**Biaxial strain in the (0001) plane and the in-plane stress of Ti2BrN (P-6m2)**

At which biaxial strain in the (0001) plane does the in-plane stress of Ti2BrN (P-6m2) reach 4.88 GPa, within 0.60 GPa? We answer this with PBE calculations in CP2K. The calculations can be run at -2, -1, +1 and +2 % and at no other settings.

The first run, at +2 %, gives 5.93 GPa. The value so far is too high. Since more stretching needs more tensile stress, the next setting is −1 %, which gives −3.39 GPa. The runs at −1 % and +2 % lie on either side of the target. A run at +1 % in between gives 3.10 GPa. No setting reaches the target. +1 % and +2 % are neighbouring settings whose results bracket 4.88 GPa, but neither lies within the tolerance. The closer one is +2 %, with 5.93 GPa. A straight line between the two results reaches the target at about +1.6 %.